Among 12 crystals that contain indium we look for a crystal whose volume per atom is 10.388 Å³ to within 0.600 Å³. Each candidate is calculated separately with r2SCAN, using VASP.

The following table gives the known mean atomic mass of every candidate.

```
candidate      structure  mean atomic mass (u)
Al2In4SbAs3P2         P1                 76.81
GaIn5N6            P-6m2                 60.66
AlIn              P4/mmm                 70.90
InAu2Sn            P-6m2                156.87
Ca2In               Pnma                 64.99
Zn2Al3InO8            Cm                 32.47
In5As4N            I-4m2                 88.78
In2CuGeO6          P-6m2                 46.18
GaIn3P4               Cm                 67.26
In4BSb4As           R-3m                103.21
AlGaIn2P4          P-4m2                 56.28
AlInSbP             P3m1                 73.63
```

The choice is guided by a trend seen in earlier results for crystals that contain indium: where the mean atomic mass is higher, the volume per atom is mostly larger. The search begins with In5As4N, and the result is 25.379 Å³. The result is above the target. The next candidate should have a lower mean atomic mass, and Zn2Al3InO8 (mean atomic mass 32.47 u) gives 10.435 Å³. Since this value is within the tolerance of the target, the crystal is the one sought, found after two runs.